The aim is to find which of 13 crystals that contain silicon has a minimum direct gap of 0.831 eV within 0.200 eV. Calculations with PBEsol in VASP treat the candidates one after the other. We relax all crystal structures with LDA before these calculations.

All candidates come with a known mean atomic mass, given in the following table.

| candidate | mean atomic mass (u) |
|---|---|
| Si3GeO8 (C2) | 23.74 |
| ZrHfIn4Si2O14 (Cm) | 45.87 |
| Si2Ge3Sn (Imm2) | 65.46 |
| SiSn3C4 (P-43m) | 54.03 |
| SiGe (Cm) | 50.36 |
| TiSi3O8 (R3m) | 21.68 |
| Si3SnO8 (R3m) | 27.58 |
| HfSi3O8 (R3m) | 32.56 |
| ZrSi3O8 (Cmmm) | 25.29 |
| Sc4ZrHfSi2O14 (Cm) | 33.17 |
| SiC (P6_3mc) | 20.05 |
| SiGeO4 (Pmn2_1) | 27.45 |
| Si2GeN4 (P2_1/m) | 26.40 |

The choice of candidates follows a trend seen in earlier results for crystals that contain silicon. In these, a higher mean atomic mass usually comes with a smaller minimum direct gap.

Our first calculation, for Si2GeN4, gives 3.979 eV. A higher mean atomic mass should lower the result, so we calculate SiGe, with 50.36 u, and find 0.325 eV. A straight line through the last two results puts the target at a mean atomic mass of about 47.04 u. Of the remaining candidates, ZrHfIn4Si2O14 comes closest (45.87 u) and gives 2.923 eV. The results to date and the search rule narrow the mean atomic mass of the wanted crystal to the range from 45.87 u to 50.36 u. No candidate that we have not yet tried falls within it, so the search stops after three runs. The closest value comes from SiGe, at 0.325 eV.